Among 9 crystals of the WC type, one with a lattice parameter c of 3.4285 Å within 0.0800 Å is sought. Each candidate is calculated separately using PET-OMat-S in UPET 0.3.1. Known values of mean atomic mass for each candidate are given in the table.

| candidate | mean atomic mass (u) |
|---|---|
| NbAs | 84 |
| GaN | 42 |
| AgRu | 104 |
| LuHf | 177 |
| MoN | 55 |
| TiSe | 63 |
| CoCu | 61 |
| LiHg | 104 |
| CoP | 45 |

Earlier results for crystals of the WC type show that those with a higher mean atomic mass mostly have a larger lattice parameter c. This was used to guide the choice.

1. The search begins with AgRu, which gives 4.8099 Å.
2. The value exceeds the target. Next is GaN, whose mean atomic mass is lower, at 42 u. The result is 2.6949 Å.
3. A straight line through the last two results puts the target at a mean atomic mass of about 64 u. Of the candidates left, TiSe comes nearest, with 63 u, and it gives 3.4114 Å.

Since the result agrees with 3.4285 Å, this crystal is the one that was looked for.